A value of the share of S replaced by Te is looked for at which the maximum gap near the Fermi level of ZnS (wurtzite) lies within 0.10 eV of 2.04 eV. The calculations are done in VASP 6.6.1 with PBEsol+U. For the relaxation of the crystal structures, which was done before these calculations, HSE06 had been used. It should be kept in mind that runs are possible at 0, 5.56, 12.5 and 25 % and at no other settings.

A value of 1.62 eV is found in the first run, which is made at 12.5 %. Since the value is too low and the right direction is not yet known, a second run is made at 5.56 %. This gives 2.02 eV. This meets the target: at 5.56 %, a value of 2.02 eV is obtained.